Locating a wanted ionisation energy among films with (010) faces

This section seeks, among 15 films with (010) faces, a crystal whose ionisation energy equals 6.506 eV to within 0.090 eV, with each candidate calculated in turn using PBE as implemented in VASP.

As a starting point, the table below collects the band gap of each candidate, as obtained in earlier calculations.

| candidate | crystal structure | film | band gap (eV) |
|---|---|---|---|
| MgSiSb2(010) | Pna2_1 | 13.5 Å | 0.788 |
| ZrTiN2O(010) | Cc | 5.4 Å | 1.843 |
| Ti2N2O(010) | Cmc2_1 | 12.1 Å | 1.888 |
| AlInCu2O4(010) | C2/m | 4.6 Å | 0.377 |
| Li3Zn2SbO6(010) | C2/m | 4.6 Å | 2.081 |
| TaNbO5(010) | P2_1/m | 7.7 Å | 2.492 |
| Ga6As5P(010) | Cm | 12.1 Å | 1.003 |
| AlGa2Sb2As(010) | Imm2 | 4.3 Å | 1.059 |
| Lu2Sc3N5(010) | Immm | 6.9 Å | 0.224 |
| ScGaN2(010) | Pmmn | 9.0 Å | 1.581 |
| MgWO4(010) | P2/c | 11.5 Å | 3.516 |
| ZnBe3O4(010) | Amm2 | 6.8 Å | 0.495 |
| BiSeI(010) | Pnma | 4.2 Å | 2.037 |
| Zn3Te2S(010) | Cm | 18.9 Å | 1.153 |
| CuSbSe2(010) | Pnma | 10.1 Å | 0.544 |

Earlier results for films with (010) faces show that those with a larger band gap mostly have a higher ionisation energy, and this trend guides the choice of candidates.

The first candidate is Zn3Te2S(010), and its ionisation energy is calculated to be 5.123 eV. This falls short of the target, and the search therefore turns to a crystal with a larger band gap, namely TaNbO5(010) (2.492 eV). Its result is 6.509 eV. This crystal thus meets the target of 6.506 eV, which concludes the search.